**Finding the right strain along [110] under uniaxial stress for a chosen band gap in Cu2HgI4 (I-42m)**

The task is to find the strain along [110] under uniaxial stress at which Cu2HgI4 (I-42m) has a band gap of 0.620 eV, within 0.005 eV, using PBE calculations in GPAW. Runs are possible at -2.4, -1.2, 0, +1.2 and +2.4 %, and at no other settings.

The first run, at 0 %, gives 0.606 eV. Since the result falls short and one run cannot tell the direction, another run at +2.4 % is made. The result is 0.634 eV.

The last two points, joined by a straight line, suggest about +1.2 %. Taking the nearest setting, +1.2 %, the result is 0.619 eV. This lands close enough to the target of 0.620 eV, and the search stops there.